Here is how I searched 10 films with (001) faces for an electron affinity of 3.48 eV, to within 0.08 eV. Each candidate was calculated separately with PBE in CP2K 2026.2.

The table below lists the band gap of each candidate, which I took from earlier calculations.

| candidate | crystal structure | film | band gap (eV) |
|---|---|---|---|
| AgCl(001) | rock salt | 8.4 Å | 1.11 |
| GaBiO3(001) | C2/m | 6.9 Å | 2.25 |
| HfO2(001) | I4_1/amd | 13.2 Å | 3.40 |
| GeO2(001) | rutile | 4.3 Å | 0.52 |
| PbS(001) | – | 15 Å, Pb at the surface | 0.58 |
| Ca3Pb2Br10(001) | – | 11 Å, Pb at the surface | 3.03 |
| SrLiSbS3(001) | P2_1/c | 12.1 Å | 1.80 |
| BiAsO4(001) | I4_1/a | 8.9 Å | 2.34 |
| ZrSiO4(001) | I4_1/a | 5.3 Å | 4.00 |
| Ta3N5(001) | Cmcm | 15.5 Å | 1.27 |

Among films with (001) faces, a larger band gap has mostly gone with a smaller electron affinity in earlier results. I let that steer which candidate to try. The first crystal I calculated was SrLiSbS3(001), which gave 3.26 eV. That was too low. I tried Ta3N5(001) next, with a band gap of 1.27 eV, which is smaller, and found 3.53 eV. So this one fits, and I did not need to look further.